Which of the crystals of space group P3m1 has the mean nearest-neighbour distance we want

I used PBE in VASP to find which of 9 crystals of space group P3m1 reaches a mean nearest-neighbour distance of 2.6494 Å. The tolerance was 0.0300 Å, and each run covered one candidate. The candidates and their known mean atomic mass:

```
candidate  mean atomic mass (u)
AgBiAsI                  129.67
HfTiSnN3                  64.51
YAlIn2N4                  50.19
Ba2SeO                    92.41
TaSi2Ge3                  75.83
MgHgTe2                  120.02
InCu2Ag                   87.45
Zn3TeSeS                  72.46
Li6In5Sn                  61.20
```

I went by a trend seen in earlier results for crystals of space group P3m1. Those with a higher mean atomic mass mostly have a larger mean nearest-neighbour distance. The search began with MgHgTe2. That gives 2.8401 Å. The value is too high. Next came Ba2SeO, with a lower mean atomic mass of 92.41 u. That gives 2.7412 Å. A straight line through the last two results puts the target at a mean atomic mass of about 66.78 u. HfTiSnN3 comes nearest among those left, at 64.51 u. It gives 2.2049 Å. The last two results, on a straight line, reach the target at a mean atomic mass near 87.63 u. Among the candidates left, InCu2Ag is nearest with 87.45 u. It comes out at 2.6643 Å. So this is the crystal that meets 2.6494 Å.